# Tuning the density of CuScO2 (P6_3/mmc) by varying the biaxial strain in the (0001) plane

Search over biaxial strain in the (0001) plane for CuScO2 (P6_3/mmc), target density 4.646 g/cm³ within 0.010 g/cm³, using PET-OMat-S in UPET. The settings are limited to -3, -2, -1 and 0 %.

The first setting, -3 %, gives 4.672 g/cm³. The result so far is too high, and stretching a crystal usually lowers its density. -2 % is therefore next and gives 4.601 g/cm³. The search ends with no setting in tolerance. The results for the neighbouring settings -3 % and -2 % bracket the target of 4.646 g/cm³. -3 % comes closest, at 4.672 g/cm³. Interpolating linearly between them gives about -2.6 %.